Candidates among films that contain indium for a wanted surface energy

Here is how I searched 12 films that contain indium for a surface energy of 0.541 J/m², within 0.060 J/m². The runs used PBEsol in VASP 6.6.1, one candidate at a time.

Below is what earlier calculations give for the mean nearest-neighbour distance of each candidate.

| candidate | crystal structure | film | mean nearest-neighbour distance (Å) |
|---|---|---|---|
| AlInB2Sb4(010) | Cm | 10.1 Å | 2.38 |
| In4Cu(110) | Ccce | 11.0 Å | 2.66 |
| AlIn2P3(010) | Cc | 7.0 Å | 2.40 |
| AlInP2(110) | I-42d | 8.0 Å | 2.39 |
| CsInSe3(010) | P2_1/c | 11.8 Å | 2.71 |
| Sc3AlIn2N6(100) | C2/m | 9.5 Å | 2.13 |
| InBAsP(100) | Pmn2_1 | 7.4 Å | 2.11 |
| In5BiSb4(100) | Imm2 | 7.0 Å | 2.83 |
| Al2In3As4N(010) | R3m | 6.0 Å | 2.39 |
| InAgSe2(110) | I-42d | 10.7 Å | 2.56 |
| Ga5InN6(10-10) | P31m | 4.9 Å | 1.89 |
| GaInSbP(11-20) | R3m | 8.5 Å | 2.46 |

The choice follows a trend seen for films that contain indium: where the mean nearest-neighbour distance is larger, the surface energy is mostly lower.

The first run was for Ga5InN6(10-10). It gave a surface energy of 1.855 J/m². That is too high, so I picked a crystal with a larger mean nearest-neighbour distance: GaInSbP(11-20), at 2.46 Å. It gave 0.577 J/m². That matches 0.541 J/m² within the tolerance. This is the one. It took two runs.